Screening crystals that contain germanium for a target maximum atomic spin moment

This search covers 12 crystals that contain germanium. The target maximum atomic spin moment is 1.25 μB, within 0.09 μB. Candidates are calculated one after the other with LDA in GPAW. The crystal structures were relaxed beforehand with PBEsol, a different method. Table: density of states near the Fermi level for each candidate, from earlier calculations.

```
candidate      structure  DOS within 0.2 eV of the Fermi level (states/eV per atom)
MnCoGe          P6_3/mmc                                                      0.833
MnCrGe          P6_3/mmc                                                      1.287
MnAg2GeTe4         I-42m                                                      0.451
LaMn2Ge2          I4/mmm                                                      0.656
Ti3Co3SiGe2        P-62m                                                      0.849
CaRu2GeO6          Fm-3m                                                      0.799
CrNiGe          P6_3/mmc                                                      0.815
Co3W3SiGe2         P-62m                                                      1.350
MnZnGe            P4/nmm                                                      0.573
TiCoGe             P-62m                                                      0.830
Zr3Co3SiGe2        P-62m                                                      0.791
CrGe         zinc blende                                                      0.548
```

Earlier results for crystals that contain germanium show a trend. Those with a higher density of states near the Fermi level mostly have a smaller maximum atomic spin moment. This guides the choice of candidates.

1. The search starts with MnAg2GeTe4. Result: 3.74 μB.
2. Above the target. Next candidate: Ti3Co3SiGe2, with a higher density of states near the Fermi level of 0.849 states/eV per atom. Result: 0.00 μB.
3. A straight line through the last two results puts the target at a density of states near the Fermi level of about 0.716 states/eV per atom. Closest among those left is LaMn2Ge2 (0.656 states/eV per atom), which gives 1.84 μB.
4. A straight line through the last two results puts the target at a density of states near the Fermi level of about 0.718 states/eV per atom. Of the candidates left, Zr3Co3SiGe2 comes nearest with 0.791 states/eV per atom, and it gives 0.00 μB.

Search ended. Based on the results so far and the search rule, the wanted crystal should have a density of states near the Fermi level between 0.656 states/eV per atom and 0.791 states/eV per atom. No untried candidate lies in this range. The closest result was that of LaMn2Ge2, with 1.84 μB.